Aim of this experiment: find, among 12 crystals of space group P2/m, one with a volume per atom of 14.56 Å³ (tolerance 0.50 Å³). Method: SevenNet-l3i5 in SevenNet 0.13.0, one candidate after the other. The following table gives the known mean atomic mass of the candidates.

```
candidate     mean atomic mass (u)
NbWMo2                         117
GeSnTe2                        112
ReMoC2S2                        62
Ti3Al2Cu                        44
Cr2FeCoMo2B4                    45
HfTi2SiO8                       36
Mg4HfSnO8                       37
TaMo5                          110
MnFe2Ni3                        57
Ti6P5C                          38
TaNb3Se8                        91
Hf2TiTaO8                       59
```

For crystals of space group P2/m, earlier results indicate that the volume per atom is mostly larger when the mean atomic mass is higher. The next candidate is chosen with this in mind.

The first calculation, for NbWMo2, gives 16.50 Å³.

Since we are above the target, we move to a lower mean atomic mass. TaMo5, at 110 u, gives 16.21 Å³.

Joining the two latest results by a straight line, we expect the target near a mean atomic mass of 70 u. We take ReMoC2S2, whose mean atomic mass of 62 u is nearest, and obtain 14.47 Å³.

Hence this crystal is the one we set out to find, and the search ends.